The aim is to find the biaxial strain in the (001) plane at which MnFeNiPt (Pmmm) attains a maximum atomic spin moment of 3.209 μB, to within 0.006 μB. Calculations with PBEsol in VASP provide the answer. Runs are available at 0, +1, +2 and +3 % and at no other settings.

The first run, at 0 %, gives 3.096 μB. With the first run at the edge of the range and its value too low, every remaining candidate lies on one side. The search turns to +1 % and obtains 3.135 μB.

A straight line through the last two runs reaches the target at about +2.9 %. The nearest available setting is +3 %, and it gives 3.213 μB. With this result inside the tolerance, the search concludes.